The aim was to identify, among 11 crystals that contain indium, a crystal whose effective hole mass equals 1.22 mₑ to within 0.03 mₑ. Calculations at the r2SCAN level were run with GPAW 26.7.0 for one candidate at a time. The geometries used were obtained from a preceding relaxation with PBEsol. The band gap of each candidate is known from earlier calculations and is listed below.

| candidate | band gap (eV) |
|---|---|
| Li3AlGaInO6 (Cm) | 4.05 |
| ScAlInN3 (P3m1) | 2.14 |
| Y3Sc2InN6 (P2/m) | 0.97 |
| Ga2InP3 (Cm) | 1.51 |
| ScInN2 (P-4m2) | 1.65 |
| AlGaInP3 (Imm2) | 1.84 |
| In3As2P (I-4m2) | 0.42 |
| AlInAsP (I2_12_12_1) | 1.74 |
| Al2GaInSe6 (R3) | 0.77 |
| Sc2AlInN4 (Pmmm) | 1.30 |
| KInP2S7 (C2) | 2.50 |

The selection is guided by earlier results for crystals that contain indium, in which a larger band gap mostly went with a larger effective hole mass.

1. AlGaInP3 was calculated first, yielding an effective hole mass of 0.27 mₑ.
2. A result below the target was obtained, so Li3AlGaInO6 was selected, having a larger band gap of 4.05 eV. The calculation gave 1.22 mₑ.

This crystal is therefore the one that was sought, and the search is ended.